Matching a target maximum zone-centre phonon frequency without LO shift within a set of crystals of space group Cm

Calculations with SevenNet-0, performed in SevenNet 0.13.0 for one candidate at a time, are used to find which of 11 crystals of space group Cm has a maximum zone-centre phonon frequency without LO shift of 278.82 cm⁻¹ to within 20.00 cm⁻¹.

Earlier calculations provide the bulk modulus for every candidate, as given in the following table.

| candidate | bulk modulus (GPa) |
|---|---|
| Cd7Te4Se2S | 36.1 |
| Ga4InSb2P3 | 51.6 |
| Al4Sb3As | 52.2 |
| MgZn2CdTe4 | 38.4 |
| Si7Ge4C | 75.7 |
| WSiGe | 166.5 |
| WSiC2 | 253.8 |
| YSc2In2N5 | 161.2 |
| ScAlGa2O6 | 155.1 |
| MnCdSeS | 48.2 |
| Al3Ga2P4N | 89.2 |

In earlier results for crystals of space group Cm, the crystals with a higher bulk modulus mostly also have a higher maximum zone-centre phonon frequency without LO shift. The search makes use of this.

1. For MgZn2CdTe4, the first candidate, the maximum zone-centre phonon frequency without LO shift comes out as 254.90 cm⁻¹.
2. This is too low, so a crystal with a higher bulk modulus is taken next. The choice is MnCdSeS, with a bulk modulus of 48.2 GPa, and it gives 268.42 cm⁻¹.

This result matches the target within the tolerance, so the crystal is the one being looked for. The search required two runs.